A crystal with a heat capacity at 300 K of 25.3 J/(K·mol of atoms), within 0.2 J/(K·mol of atoms), is sought among 10 crystals of space group I4/mmm. One candidate at a time is calculated with PBEsol in VASP.

For all candidates, the mean atomic mass is known in advance, as listed below.

```
candidate	mean atomic mass (u)
ScAu2	146.30
BaFe2As2	79.77
Sc3GaN4	32.58
Sc3InN4	38.21
YAg2	101.55
CaNi2As2	61.46
Sc3AlN4	27.23
MoGe2	80.40
Ba2HfO4	73.88
Sr5CaBi2N2	92.42
```

Earlier results for crystals of space group I4/mmm show that those with a higher mean atomic mass mostly have a higher heat capacity at 300 K. This guides the choice among the candidates. The first candidate is BaFe2As2, with a heat capacity at 300 K of 23.7 J/(K·mol of atoms). Since the value is too low, YAg2 is taken next for its higher mean atomic mass of 101.55 u. The result is 25.2 J/(K·mol of atoms). This crystal is the one that was sought. Its value matches the target of 25.3 J/(K·mol of atoms) within the tolerance.